Aim: find which of 10 crystals that contain oxygen has a mean nearest-neighbour distance of 1.9304 Å, within 0.0300 Å. The mean nearest-neighbour distance is calculated with HSE06 in the unnamed code, one candidate at a time. Each candidate's mean atomic mass is already available:

| candidate | structure | mean atomic mass (u) |
|---|---|---|
| ZrTiO4 | Pc | 33.85 |
| MoSnO4 | I4_1md | 46.44 |
| Ca4As2O | I4/mmm | 46.59 |
| Sc3CuO | Pm-3m | 42.88 |
| MgGaInO4 | R3m | 38.98 |
| V4C3O | Cmmm | 31.98 |
| Gd2BiO2 | I4/mmm | 111.10 |
| In2CdSiO6 | R-3 | 46.61 |
| Ba2Fe2Se2Br2O | I4/mmm | 80.01 |
| Ba2ZrGeO6 | P4/mmm | 53.45 |

The choice uses a trend seen before in crystals that contain oxygen. Crystals of this kind with a higher mean atomic mass mostly have a larger mean nearest-neighbour distance.

The search starts with Gd2BiO2. Result: 2.5250 Å. Too high. So the next candidate has a lower mean atomic mass. This is Ba2ZrGeO6, at 53.45 u. Result: 2.1316 Å. The result is too high. Next is a crystal with a lower mean atomic mass: MgGaInO4, with 38.98 u. It gives 1.9830 Å. A linear estimate places the target near a mean atomic mass of 33.86 u. The next candidate is ZrTiO4 (33.85 u), the closest of those remaining, with a result of 1.9045 Å. It meets the target of 1.9304 Å within the tolerance. The search stops after four runs.